# Effect of biaxial strain in the (001) plane on the minimum optical phonon frequency of AlP (zinc blende)

The biaxial strain in the (001) plane is varied until the calculated minimum optical phonon frequency of AlP (zinc blende) comes within 0.50 cm⁻¹ of 450.60 cm⁻¹. All runs use PBEsol+D3(BJ) in VASP. Calculations can be carried out only at the following settings: -1.6, -0.8, +0.8 and +1.6 %.

The initial run is made at -1.6 % and gives 451.99 cm⁻¹. At the limit of the range the value obtained was higher than required. The search therefore moves inward to -0.8 %, for which the calculation gives 449.44 cm⁻¹. The target value, 450.60 cm⁻¹, falls between the results for -1.6 % and -0.8 %, which are neighbouring settings. Neither result lies within the tolerance, and the search therefore found no suitable setting. The setting -0.8 % comes closest, with 449.44 cm⁻¹, and a linear estimate places the target near -1.16 %.